### A crystal with a chosen minimum direct gap, picked from crystals of space group Pm

Search over 9 crystals of space group Pm for a minimum direct gap of 1.03 eV, within 0.04 eV. Method: PBE+rVV10L. Program: VASP. One candidate per run. Before these calculations, all structures had been relaxed with PBE+D3(BJ). Candidates and their known mean atomic mass:

```
candidate     mean atomic mass (u)
Mo4Te3Se2S3                     85
Mo4Te5S3                        93
Bi3SbTe3Se3                    137
ZnSnO2                          54
WSeS                            98
Bi2Sb2Te3Se3                   128
MgSnO2                          44
Mo4Te3S5                        77
WMoSeS3                         76
```

For crystals of space group Pm, earlier results indicate that the minimum direct gap is mostly smaller where the mean atomic mass is higher. The search uses this to decide which candidate to try.

Mo4Te3Se2S3 is calculated first. It gives 0.90 eV.

Too low, so the search moves to a lower mean atomic mass. WMoSeS3 has 76 u and gives 1.30 eV.

Linear estimate: a mean atomic mass of about 82 u. Nearest remaining candidate: Mo4Te3S5, with 77 u. Result: 1.05 eV.

That matches 1.03 eV. Search done after three runs.